### A target mean nearest-neighbour distance among crystals that contain indium

Which of 15 crystals that contain indium has a mean nearest-neighbour distance of 2.4461 Å, to within 0.0300 Å? The mean nearest-neighbour distance is calculated with PBE+D3 in GPAW, one candidate at a time. Each candidate's mean atomic mass is known beforehand. The values are as follows.

| candidate | structure | mean atomic mass (u) |
|---|---|---|
| InAs | wurtzite | 94.9 |
| AlInAs2 | R3m | 72.9 |
| Ga3InTe4 | P3m1 | 104.3 |
| Mg2Ga3InO8 | R-3m | 35.8 |
| Al2InAs3 | P3m1 | 65.6 |
| InN | zinc blende | 64.4 |
| GaInP2 | R3m | 61.6 |
| In4SbAs2P | Pm | 95.2 |
| InBSbAs | P3m1 | 80.6 |
| Ga3InAs4 | P-43m | 78.0 |
| InSb | wurtzite | 118.3 |
| InBPN | R3m | 42.7 |
| AlGaInAs3 | P3m1 | 72.7 |
| GaInS3 | R32 | 56.1 |
| NaIn2 | I4/mmm | 84.2 |

For crystals that contain indium, earlier results link a higher mean atomic mass with a larger mean nearest-neighbour distance in most cases. That trend steers the choice of candidate.

First candidate: Al2InAs3. It gives 2.4919 Å.

That is too high, so next comes a crystal with a lower mean atomic mass: GaInP2, at 61.6 u. It gives 2.4293 Å.

This crystal is the one sought. The search is complete after two runs.